**Finding a match in formation energy among crystals that contain bismuth**

Here's a search through 14 crystals that contain bismuth for a formation energy of -2.09 eV/atom (tolerance 0.10 eV/atom). Each formation energy is a PBEsol calculation in Quantum ESPRESSO 7.5, done one candidate at a time.

The table below lists the mean nearest-neighbour distance of each candidate, as known from earlier calculations.

| candidate | structure | mean nearest-neighbour distance (Å) |
|---|---|---|
| PtBi2 | I4/mmm | 2.96 |
| Sr2FeBiO6 | Fm-3m | 2.09 |
| KHf2BiO6 | Amm2 | 2.13 |
| Sr2TaBiO6 | R-3 | 2.12 |
| BaNaNbBiO6 | F-43m | 2.19 |
| NaCaNbBiO6 | F-43m | 2.17 |
| SrBi3 | Cu3Au type | 3.53 |
| YBi3Cl12 | Im-3m | 2.65 |
| ScBiO3 | R3c | 2.10 |
| GaInBi2 | P3m1 | 2.79 |
| ScFeBiSbO6 | R3 | 2.02 |
| BaSrScBiO6 | R3 | 2.19 |
| ScInBi2O6 | R-3 | 2.17 |
| InBi | Pmmn | 3.11 |

For crystals that contain bismuth, earlier results suggest that those with a larger mean nearest-neighbour distance mostly have a higher formation energy too. That helps narrow down which candidate to try.

KHf2BiO6 comes first, at -2.74 eV/atom.

Too low means going to a larger mean nearest-neighbour distance. For YBi3Cl12 (mean nearest-neighbour distance 2.65 Å) the result is -1.28 eV/atom.

Too high. Moving to a smaller mean nearest-neighbour distance, the next candidate is BaNaNbBiO6 (2.19 Å), which gives -2.14 eV/atom.

BaNaNbBiO6 meets the target with -2.14 eV/atom, against -2.09 eV/atom, after three runs.